## Screening of crystals of space group P-3m1 that contain sulfur for a target net spin moment per atom

Among 11 crystals of space group P-3m1 that contain sulfur, a crystal with a net spin moment per atom of 0.22 μB, within 0.01 μB, is sought. Candidates are calculated one after the other with PBE+D3(BJ) in GPAW.

Below, the candidates are listed together with their mean nearest-neighbour distance, known from earlier calculations.

| candidate | mean nearest-neighbour distance (Å) |
|---|---|
| VSnSe2S2 | 2.53 |
| VWS4 | 2.38 |
| TiVS4 | 2.38 |
| ZrVSe2S2 | 2.53 |
| Ga2NiS4 | 2.29 |
| V2Se2S | 2.27 |
| VMoS4 | 2.37 |
| VTeS | 2.45 |
| VSn3Se4S4 | 2.59 |
| Hf3VSe4S4 | 2.55 |
| V3Se2S4 | 2.37 |

The selection is guided by a trend seen in earlier results for crystals of space group P-3m1 that contain sulfur: where the mean nearest-neighbour distance is larger, the net spin moment per atom is mostly smaller.

A first calculation was made for VSn3Se4S4, giving 0.09 μB. The value is too low. The search moves to a smaller mean nearest-neighbour distance. For VSnSe2S2, with 2.53 Å, the result is 0.19 μB. Since the result was too low, VTeS was chosen next for its smaller mean nearest-neighbour distance of 2.45 Å. A value of 0.22 μB was obtained. Since this crystal meets the target, it is taken as the result of the search, which required three runs.